We sought the pressure at which the density of Al (fcc) reaches 2.72 g/cm³ within 0.01 g/cm³, using PET-OMat-S calculations in UPET. Calculations are available only at the following settings: 0, 1.5, 3, 4.5 and 6 GPa.

The search started at 3 GPa with a result of 2.83 g/cm³. Because pressure raises the density, a value that is too high indicates on which side the target lies. The next run was therefore made at 0 GPa and yielded 2.73 g/cm³. This lies within the tolerance of the target value, and the search therefore stops here.